At which strain along [0001] under uniaxial stress does the Fermi velocity of Ru (hcp) come to 7.23 ×10⁵ m/s, within 0.01 ×10⁵ m/s? Calculations with r2SCAN in the unnamed code are used to answer this. Calculations are available only at the following settings: -2, -1, 0, +1 and +2 %.

Starting at -2 %, the result is 7.28 ×10⁵ m/s.

The search proceeds to 0 % and obtains 7.17 ×10⁵ m/s. This follows from the first run, made at the edge of the range, having returned too high a value, which left only one side to explore.

The last two runs, joined by a straight line, point to about -1.1 %. The nearest setting that can be used is -1 %, giving 7.23 ×10⁵ m/s.

That is close enough to 7.23 ×10⁵ m/s, and no further runs are made. In total three runs were needed.